We look for the biaxial strain in the (11-20) plane that brings the band gap of Zn2SeS (P3m1) to 2.03 eV. A deviation of 0.02 eV is allowed. The method is r2SCAN, in VASP. The available settings are 0, +1, +2 and +3 %, and no others.

We begin at +2 % and get 1.75 eV. Too low, and one run gives no direction. A second run follows at +1 %. It gives 1.89 eV.

A straight line through the last two runs reaches the target at about 0.0 %. The nearest available setting is 0 %. It gives 2.03 eV. This is within the tolerance of the target value. We stop here after three runs.